## Reaching a wanted strain normal to the plane in Zr2HfTiSe8 (P2/m) by adjusting the biaxial strain in the (100) plane

Using rev-vdW-DF2 in VASP, we search for the biaxial strain in the (100) plane at which the strain normal to the plane of Zr2HfTiSe8 (P2/m) equals 0.31 % to within 0.06 %. Here the choice is limited: a run can be performed at -1, -0.5, +0.5 and +1 %, and at no other setting.

At +1 %, the first calculation gives a value of -0.57 %. So far the result is too low. Physics tells us that a crystal that is stretched in a plane usually gets thinner across it, and following that hint we move to +0.5 %, where the value comes out at -0.30 %. By a linear estimate from the last two runs, the target should lie at about -0.63 %. The run at -0.5 %, the nearest setting available, gives 0.30 %. Since this is within the tolerance of the target, the search ends at this point.